To pin down the pressure at which Mg3H4Se5 (P-3m1) had a lattice parameter a of 3.93 Å, within 0.01 Å, a series of LDA runs was made in VASP 6.6.1. Only a fixed set of settings was available for the simulations: 0, 2, 4 and 6 GPa.

The search began at 0 GPa, which gave 4.03 Å. The value so far was too high. Since pressure usually shortens the lattice parameters, the next run used 2 GPa, which gave 3.98 Å. According to a linear estimate from the last two points, the target lay at about 4.0 GPa. The run at 4 GPa, the nearest setting, gave 3.93 Å. The run at 4 GPa gave 3.93 Å, close enough to 3.93 Å, and the search ended after three runs.